I now ask what biaxial strain in the (0001) plane brings the mean nearest-neighbour distance of Ba6GeTeN2 (P-6m2) to 2.8675 Å, allowing a tolerance of 0.0010 Å. To find out, I carried out a series of PET-MAD-S 1.6 calculations in UPET 0.3.1. Calculations are available only at the following settings: -1, -0.5, 0, +0.5 and +1 %.

The first run, at 0 %, gives 2.8803 Å. It is known that stretching a crystal usually moves its atoms apart. With the current value too high, this points me towards -0.5 %, where the result is 2.8738 Å.

On a linear estimate from the last two runs, the target lies at about -0.98 %. The next run was therefore at -1 %, which is as close as the settings allow, and it gives 2.8676 Å. This meets the target of 2.8675 Å within the tolerance, which concludes the search.